Finding a crystal with a given mean nearest-neighbour distance among crystals of two elements

The aim of this search is to find which of 10 crystals of two elements has a mean nearest-neighbour distance of 3.5362 Å, within 0.0300 Å. The mean nearest-neighbour distance is calculated with PET-MAD-S 1.6 in UPET 0.3.1 for one candidate at a time.

The known values of the mean atomic mass for the candidates are collected in the following table.

| candidate | mean atomic mass (u) |
|---|---|
| Cu5W (P6_322) | 83.60 |
| Li3N (P6/mmm) | 8.71 |
| SnS (NiAs type) | 75.38 |
| La2Se3 (P-3m1) | 102.95 |
| TlBi (R-3m) | 206.68 |
| InMo3 (Fm-3m) | 100.67 |
| Li2S3 (Cmc2_1) | 22.01 |
| Al3Te4 (Fd-3m) | 84.48 |
| RhRu2 (CdI2 type) | 101.68 |
| ZnAl3 (Cu3Au type) | 36.58 |

The choice was guided by a trend seen in earlier results for crystals of two elements, namely that a higher mean atomic mass mostly comes with a larger mean nearest-neighbour distance. As a starting point, Al3Te4 is calculated, giving a mean nearest-neighbour distance of 2.7162 Å. This is too low, so a crystal with a higher mean atomic mass is tried next: TlBi, whose mean atomic mass is 206.68 u. It gives 3.5254 Å. The result agrees with the target of 3.5362 Å within the tolerance, and the search among the crystals ends here.